The density of crystals of two elements and the search for a match

The search covers 10 crystals of two elements. The goal is a density of 9.571 g/cm³, within 0.300 g/cm³. One by one, candidates get an SCAN+rVV10 calculation in VASP. One property is known from the start: the mean atomic mass. The table lists it for every candidate.

```
candidate          mean atomic mass (u)
PbO2 (Pbcn)                       79.73
Cu2Si (P-62m)                     51.73
BaPt (NiAs type)                 166.21
BeSe (P-3m1)                      43.99
CrTe2 (CdI2 type)                102.40
ZrO2 (P4_2/nmc)                   41.07
Rh2Ru (Immm)                     102.30
Ta3Mo (Fm-3m)                    159.70
AsS (rock salt)                   53.49
HgS (P3_221)                     116.33
```

For crystals of two elements, earlier results point one way. When the mean atomic mass is higher, the density is mostly higher too. That helps decide which candidate to try.

The search begins with Rh2Ru. The calculation gives 12.672 g/cm³. That is too high. So the next crystal should have a lower mean atomic mass. We pick AsS, with 53.49 u. It gives 4.773 g/cm³. Fitting a straight line to the last two results gives a mean atomic mass of about 83.14 u. So PbO2 is next, at 79.73 u. Its result is 9.744 g/cm³. So the search has found its crystal. It took three runs.